Here we look for a crystal with a minimum direct gap of 1.77 eV, within 0.05 eV, among 12 films that contain arsenic. One candidate at a time is calculated with PBE using GPAW.

From earlier calculations we already know the mean nearest-neighbour distance of each candidate. The table lists them.

| candidate | crystal structure | film | mean nearest-neighbour distance (Å) |
|---|---|---|---|
| Al6SbAs4P(010) | Cm | 12.3 Å | 2.452 |
| Ga3AlAs4(010) | Cm | 8.1 Å | 2.462 |
| Al2InAs3(11-20) | P3m1 | 8.3 Å | 2.494 |
| In2AsP(11-20) | R3m | 8.6 Å | 2.580 |
| GaIn2As3(11-20) | P3m1 | 6.4 Å | 2.574 |
| AlGa2As3(100) | Imm2 | 6.1 Å | 2.479 |
| Al4InAs2P3(010) | Cm | 4.0 Å | 2.360 |
| Al2GaAs3(100) | I-4m2 | 4.1 Å | 2.423 |
| Al3Ga3Bi2SbAs3(010) | Cm | 19.2 Å | 2.554 |
| Al3SbAs2(110) | – | 12 Å, Sb at the surface | 2.482 |
| GaBAs2(11-20) | P3m1 | 7.4 Å | 2.196 |
| Mg2As2O7(110) | C2/m | 10.3 Å | 1.776 |

For films that contain arsenic, earlier results show a common pattern: when the mean nearest-neighbour distance is larger, the minimum direct gap is mostly smaller. Let's use that to pick candidates.

The first candidate is In2AsP(11-20), and its minimum direct gap comes out as 1.00 eV. That falls short, so the next candidate is Al2GaAs3(100), with a smaller mean nearest-neighbour distance of 2.423 Å. Its result is 1.79 eV. This crystal matches the target, which ends the search after two runs.